Which of 14 crystals of three elements has a maximum zone-centre phonon frequency without LO shift of 409.9 cm⁻¹, within 9.0 cm⁻¹? The maximum zone-centre phonon frequency without LO shift is calculated with PBE+D3(BJ) in the unnamed plane-wave code, one candidate at a time.

For the candidates, earlier calculations provide the mean nearest-neighbour distance listed here.

| candidate | mean nearest-neighbour distance (Å) |
|---|---|
| W4SeS7 (P3m1) | 2.4185 |
| HfSnS4 (P2/m) | 2.5505 |
| BaSnF4 (P4/nmm) | 2.3428 |
| HfPtTe4 (P2/m) | 2.7707 |
| WMo3S8 (Pmm2) | 2.4007 |
| NbPI (P-6m2) | 2.6646 |
| TaSbBr8 (P2/m) | 2.5634 |
| ScCuCl4 (P2/m) | 2.4768 |
| In4Te3S3 (P2/m) | 2.6893 |
| VSnS4 (P2/m) | 2.4072 |
| InCuCl4 (P2/m) | 2.5294 |
| LuYCl6 (C2) | 2.6003 |
| WMoS4 (P-3m1) | 2.4035 |
| HfTaSe4 (P2/m) | 2.6127 |

Among crystals of three elements, a larger mean nearest-neighbour distance has mostly gone with a lower maximum zone-centre phonon frequency without LO shift in earlier results. The search uses this as a guide.

The search begins with WMoS4, which gives 468.1 cm⁻¹. Since the result is too high, InCuCl4 is chosen for its larger mean nearest-neighbour distance (2.5294 Å). It gives 281.2 cm⁻¹. From a linear estimate through the last two results, the target lies near a mean nearest-neighbour distance of 2.4427 Å. The closest remaining candidate is W4SeS7, at 2.4185 Å, giving 435.1 cm⁻¹. ScCuCl4 follows, as its mean nearest-neighbour distance of 2.4768 Å is larger and the last result was too high. The result is 327.4 cm⁻¹. After four runs, no crystal matching the target of 409.9 cm⁻¹ was found. The results and the search rule place the required mean nearest-neighbour distance between 2.4185 Å and 2.4768 Å. No remaining candidate lies in this interval. Closest so far: W4SeS7, with 435.1 cm⁻¹.